# Finding the pressure that gives Ge5TeSe4 (C2/m) a chosen volume per atom

Sought: the pressure at which Ge5TeSe4 (C2/m) has a volume per atom of 22.304 Å³, within 0.030 Å³. Calculations with r2SCAN in GPAW. The available settings are limited to 0, 0.5, 1, 1.5 and 2 GPa.

At 1.5 GPa the value is 22.401 Å³. The value so far is too high. Since pressure lowers the volume per atom, the next setting is 2 GPa, which gives 22.233 Å³. No setting meets the target of 22.304 Å³. The neighbouring settings 1.5 GPa and 2 GPa bracket it, but neither is within tolerance. Closest is 2 GPa with 22.233 Å³. A linear interpolation reaches the target at about 1.79 GPa.